The search covers 10 crystals that contain calcium, with the aim of finding a Debye temperature of 304.04 K (tolerance 7.00 K). Candidates were calculated one after another with PBEsol in the unnamed plane-wave code.

Each candidate is listed below with its mean atomic mass, which was available before the search.

```
candidate    structure  mean atomic mass (u)
CaLa2MnO6          R-3                  46.9
SrCaO4            C2/m                  31.9
Ca2Ni2O5        P4/mmm                  30.8
CaCu2Sn2          C2/m                  80.9
Ca4Bi2O         I4/mmm                  84.9
Ca3ZnO           Pm-3m                  40.3
Ca2Sb           I4/mmm                  67.3
BaSr2CaSb2O       I4mm                  87.5
Ca3La3CdPb        R-3m                 107.1
Ca2CdSe2F2       P-4m2                  55.5
```

For crystals that contain calcium, earlier results indicate that the Debye temperature tends to be lower when the mean atomic mass is higher. This was used to select the next candidate.

The search starts with Ca4Bi2O, which gives 268.34 K. Since the value falls short of the target, CaCu2Sn2 was taken next because of its lower mean atomic mass of 80.9 u. The result is 265.68 K. Contrary to the expected trend, the result for CaCu2Sn2 is further from the target. The mean atomic mass is therefore not all that counts. Further candidates were calculated. To raise the result, a candidate with a lower mean atomic mass was selected: Ca2Sb, with 67.3 u. It gives 286.95 K. From a straight line through the previous two results, the target corresponds to a mean atomic mass of about 56.4 u. Ca2CdSe2F2, at 55.5 u, is nearest among those left. Its result is 307.00 K. This crystal is the one sought, and the search ends after four runs.